We looked for the pressure that brings the mean nearest-neighbour distance of NiPdPt2Si4 (Pm) to 2.3684 Å (tolerance 0.0020 Å), calculating with MACE-MPA-0 in MACE. Calculations can only be run at the following settings: 0, 4, 8, 12 and 16 GPa.

Starting at 4 GPa, we obtain 2.3774 Å.

So far the result is too high, and pressure usually brings the atoms closer together. That points to 12 GPa, which gives 2.3580 Å.

The last two points, joined by a straight line, meet the target at about 7.7 GPa. We used 8 GPa, the nearest setting, which gives 2.3679 Å.

This is close enough to 2.3684 Å, and the search ends after three runs.